# The biaxial strain in the (110) plane at which ThSb2 (P4/nmm) reaches a target density

The density of ThSb2 (P4/nmm) is calculated at several values of biaxial strain in the (110) plane with r2SCAN in the unnamed plane-wave code, until it reaches 8.887 g/cm³ to within 0.020 g/cm³. The settings open to calculation are limited to -0.75, 0, +0.75 and +1.5 %.

The first run, at -0.75 %, gives 8.923 g/cm³. At this stage the result is too high. It is known that stretching a crystal usually lowers its density, so the search moved to +0.75 %, which gave 8.721 g/cm³. With the target between the values found at -0.75 % and +0.75 %, the next run is made at 0 %, giving 8.822 g/cm³. Neither -0.75 % nor 0 % gives a result within the tolerance, although the target, 8.887 g/cm³, lies between them. The closer of the pair is -0.75 %, at 8.923 g/cm³. Interpolating linearly between them gives an estimate of about -0.48 %.